The question here is at which strain along [0001] under uniaxial stress the transverse strain of B2SbP (R3m) reaches 1.0 %, to within 0.1 %. We answer it with MACE-MPA-0 calculations in MACE 0.3.16. Only the settings -3, -1.5, +1.5 and +3 % are available for runs.

At +1.5 %, the first value obtained is −0.5 %. The value so far is too low. Since a crystal that is stretched in one direction usually shrinks across it, the next run moves to −3 %, which gives 1.0 %. That is close enough to the target of 1.0 %, and the search stops after two runs.